Which of 11 crystals of two elements has a minimum direct gap of 1.064 eV within 0.100 eV? Candidates are calculated one after the other with TPSS in VASP 6.6.1. Geometry relaxation had been carried out with r2SCAN and was not repeated here. The mean atomic mass of each candidate is already known and is listed below.

```json
[
  {"candidate": "CoSb3 (Im-3)", "mean atomic mass (u)": 106.1},
  {"candidate": "Cs2O (R-3m)", "mean atomic mass (u)": 93.9},
  {"candidate": "SnO2 (I4_1/amd)", "mean atomic mass (u)": 50.2},
  {"candidate": "Si7Ge (P-4m2)", "mean atomic mass (u)": 33.7},
  {"candidate": "TeO3 (R-3c)", "mean atomic mass (u)": 43.9},
  {"candidate": "SiO2 (P3_221)", "mean atomic mass (u)": 20.0},
  {"candidate": "RuS2 (Pa-3)", "mean atomic mass (u)": 55.1},
  {"candidate": "TiO2 (Pbca)", "mean atomic mass (u)": 26.6},
  {"candidate": "SnC (P6_3mc)", "mean atomic mass (u)": 65.4},
  {"candidate": "Y2O3 (Pnma)", "mean atomic mass (u)": 45.2},
  {"candidate": "GeO2 (P3_221)", "mean atomic mass (u)": 34.9}
]
```

Among crystals of two elements, a higher mean atomic mass has mostly been found together with a smaller minimum direct gap in earlier results. This trend is used to select candidates.

1. For TeO3, the first candidate, the calculated minimum direct gap is 1.637 eV.
2. Too high. Moving to a higher mean atomic mass, the next run is SnO2 (mean atomic mass 50.2 u), with a result of 2.213 eV.
3. The result for SnO2 does not follow the trend in mean atomic mass. The search is continued with this in mind. Since the value is above the target, SnC is chosen next for its higher mean atomic mass of 65.4 u. It yields 0.695 eV.
4. The linear estimate is a mean atomic mass of about 61.7 u. Among the candidates not yet calculated, RuS2 is closest with 55.1 u. It gives 1.015 eV.

This crystal is the one sought, and the search ends.